# Determination of the pressure that yields a target volume per atom in KLaSn2O6 (P4/mmm)

The question addressed here is at which pressure the volume per atom of KLaSn2O6 (P4/mmm) reaches 13.60 Å³, within 0.04 Å³. It is answered by PBE calculations in the unnamed code. The available runs are restricted to 0, 2.5, 5, 7.5 and 10 GPa, and no intermediate settings can be computed.

The initial run is made at 0 GPa and yields 13.85 Å³.

The current value is too high. It is known that pressure lowers the volume per atom. The search therefore moves to 5 GPa, which yields 13.41 Å³.

Linear estimation from the last two results places the target near 2.8 GPa. The closest setting available is 2.5 GPa, where the value is 13.62 Å³.

Since this is within the tolerance, the search terminates here, having required three runs.